## On the strain along [010] under uniaxial stress required for a given band gap of Al2GaB3N6 (Cm)

For Al2GaB3N6 (Cm), the strain along [010] under uniaxial stress is sought at which the band gap comes to 2.197 eV, within 0.010 eV. Each run is a calculation with r2SCAN+D3(BJ) in GPAW 26.7.0. The geometries were not optimised in this step, having previously been relaxed with PBE+D3(BJ). The set of settings at which calculations were possible is limited to -0.75, 0, +0.75 and +1.5 %.

The search begins at 0 %, where the value obtained is 2.019 eV. As the value is too low and the direction of change is not yet known, a further calculation is performed at +0.75 %. It gives 2.105 eV. On a linear estimate from the last two points, the target should be reached at roughly +1.55 %. At +1.5 %, the nearest setting available, the calculation gives 2.195 eV. The target is thus reached within the tolerance, and the search ends here.